### On the strain along [110] under uniaxial stress required for a target volume per atom in Ge (diamond)

Calculations with PBE in VASP serve to establish the strain along [110] under uniaxial stress at which Ge (diamond) attains a volume per atom of 23.83 Å³, within 0.03 Å³. The available runs are restricted to the settings -3.6, -2.4, -1.2 and 0 %.

A first calculation at 0 % gives 24.17 Å³. The last value was too high. Because stretching a crystal usually gives it more volume, the search continued at −2.4 %, where the value is 23.83 Å³. This meets the target within the tolerance, and the search is concluded.